For AlInAsP (R3m), the biaxial strain in the (0001) plane is sought that yields a mean nearest-neighbour distance of 2.489 Å, with a tolerance of 0.001 Å. Answers are obtained from PBEsol calculations carried out with VASP. Calculations could be carried out only at 0, +1, +2 and +3 %.

The first run, at 0 %, gives 2.472 Å. The current value is too low. As stretching a crystal usually moves its atoms apart, the appropriate next setting is +2 %, for which the calculation returned 2.484 Å. A straight line through the last two runs reaches the target at approximately +2.8 %. The nearest available setting, +3 %, gives 2.490 Å. The value thus meets the target of 2.489 Å within the stated tolerance, and the search ends here after three runs.